Dependence of the density of YAlN2 (P3m1) on share of Al replaced by In

The question addressed is at which share of Al replaced by In the density of YAlN2 (P3m1) comes to 5.3 g/cm³, within 0.1 g/cm³. It is answered with PBEsol calculations in GPAW. No settings other than 0, 33.3, 66.7 and 100 % can be used for runs.

The search is started at 100 %, where 5.8 g/cm³ is obtained. 66.7 % was chosen next and gave 5.3 g/cm³. It was selected because the first run, made at an extreme setting, gave a value that was too high, which leaves only the settings on one side. The tolerance is met, and the search is concluded after two runs.